The question here is at which strain along [1-100] under uniaxial stress the band gap of Li2HCl (R-3m) reaches 5.47 eV, within 0.02 eV. We answer it with calculations using PBE0@PBE in GPAW 26.7.0. All crystal structures were first relaxed with PBEsol, and the calculations were then done on those structures. Keep in mind that runs exist for 0, +1, +2 and +3 % only.

The search begins with a run at 0 %. The result is 5.80 eV. With the first run at the edge of the range and its value too high, there is just one direction left. We continue with +2 % and obtain 5.56 eV. Drawing a straight line through the last two results, we expect the target at about +2.7 %. The run at +3 %, the nearest setting we can use, gives 5.46 eV. This meets the target within the tolerance. In total the search took three runs.